## Finding the strain along [110] under uniaxial stress that gives ScN (rock salt) a chosen mean nearest-neighbour distance

We asked at which strain along [110] under uniaxial stress the mean nearest-neighbour distance of ScN (rock salt) reaches 2.241 Å, to within 0.002 Å, and answered this with RPBE calculations in VASP 6.6.1. Only the settings -3.6, -2.4, -1.2 and 0 % are accessible in these calculations.

The search begins at 0 %, with a result of 2.276 Å. Our value is too high. We know that stretching a crystal usually moves its atoms apart, so the next setting to try is −1.2 %, and it yields 2.264 Å.

A straight line through the last two runs reaches the target at about −3.5 %. The nearest available setting is −3.6 %, which gives 2.241 Å. That result lies within the tolerance, so the search stops after three runs.